Searching among crystals of space group P3m1 for a target Young's modulus

Among 11 crystals of space group P3m1, one is sought with a Young's modulus of 213.85 GPa, within 9.00 GPa. Since each Young's modulus must be calculated with PET-OMat-S in UPET 0.3.1, the candidates are taken one by one. The following table gives the volume per atom of the candidates, as obtained in earlier calculations.

| candidate | volume per atom (Å³) |
|---|---|
| Cd2HgTe2S | 32.974 |
| Al4In4Sb5As3 | 30.692 |
| YScAlN3 | 11.534 |
| NbSnPbC | 21.712 |
| TiTaCo9W | 11.674 |
| CoNi2Cu2Rh | 11.851 |
| TiInAs2 | 27.106 |
| Al2BiP | 26.593 |
| Fe3Ni2Pt | 12.273 |
| Zn4Be4SeS7 | 17.723 |
| Ta3Si3Ge5C | 20.299 |

Since earlier results for crystals of space group P3m1 show that a larger volume per atom mostly comes with a lower Young's modulus, the candidates are chosen with this in mind. For Al2BiP, taken first, the result is 68.98 GPa. The result falls short of the target. The next candidate therefore has a smaller volume per atom: Fe3Ni2Pt (12.273 Å³), which gives 120.35 GPa. Too low. We move to a smaller volume per atom and take YScAlN3, whose volume per atom is 11.534 Å³. The result is 266.62 GPa. The result exceeds the target. The next candidate therefore has a larger volume per atom: CoNi2Cu2Rh (11.851 Å³), which gives 207.59 GPa. Since this is within the tolerance, this crystal is the one that was looked for.